Which of these 13 crystals of three elements reaches a band gap of 2.62 eV, to within 0.20 eV? Candidates were calculated one by one, PBE in Quantum ESPRESSO. Before these calculations, all crystal structures were relaxed with r2SCAN. The mean atomic mass of each candidate is already known:

\begin{tabular}{lr}
\hline
candidate & mean atomic mass (u) \\
\hline
NaNO2 (Imm2) & 17.2 \\
Zn3WN4 (Pmn2\_1) & 54.5 \\
SiGe3Sn6 (Pm) & 95.8 \\
ZrHfN2 (P4/nmm) & 74.4 \\
ZnSiN2 (P3m1) & 30.4 \\
Cs2SiF6 (Fm-3m) & 45.3 \\
Zr3SiO8 (P-43m) & 35.8 \\
TlAsF6 (R-3) & 49.2 \\
ScAlO3 (R3c) & 24.0 \\
Ta3WMo2 (Amm2) & 153.1 \\
W2Si3Ge (I4\_1md) & 87.4 \\
ZrHfO4 (P4/nbm) & 55.6 \\
YTaO4 (P-4m2) & 55.6 \\
\hline
\end{tabular}

Previous results for crystals of three elements say that a higher mean atomic mass mostly means a smaller band gap, at least within this group. The search relies on that.

I started with Ta3WMo2. Result: 0.00 eV. The result is too low. SiGe3Sn6, whose mean atomic mass is 95.8 u and so lower, gives 0.00 eV. Below target, so the next candidate has a lower mean atomic mass: Zn3WN4 at 54.5 u. It gives 2.58 eV. This crystal meets the target within the tolerance. Total: three runs.